The aim is to find the pressure that gives InCuAg2 (P3m1) a volume per atom of 15.810 Å³, within 0.090 Å³. This is worked out with a series of calculations using PBEsol in VASP 6.6.1. Results can be obtained for 0, 4, 8, 12 and 16 GPa and nothing in between.

The search opens at 0 GPa, with a result of 16.901 Å³.

The value so far is too high. Since pressure lowers the volume per atom, the next setting to try is 8 GPa, which gives 15.805 Å³.

That is within the tolerance, so the search ends here after two runs.

To hit 15.810 Å³ exactly, interpolation between the runs points to roughly 7.96 GPa.